# Finding the share of Ge replaced by Sn at which Ge (diamond) reached a chosen volume per atom

Our goal was a volume per atom of 25.4 Å³, within 0.6 Å³, for Ge (diamond). The question was which share of Ge replaced by Sn gave this, and we found out by calculation with PET-OMAD-S in UPET. We restricted ourselves to 0, 25, 50, 87.5 and 100 %, because no calculations could be carried out at any other setting.

At 50 %, the first calculation gave 28.5 Å³. The value was above the target, but a single run did not show the direction to move in. We tried 100 % next and got 34.8 Å³. From the last two points, a straight line gave about 25 % for the target. The nearest available setting was 25 %. It gave 25.6 Å³. This was within the tolerance, so the search stopped here.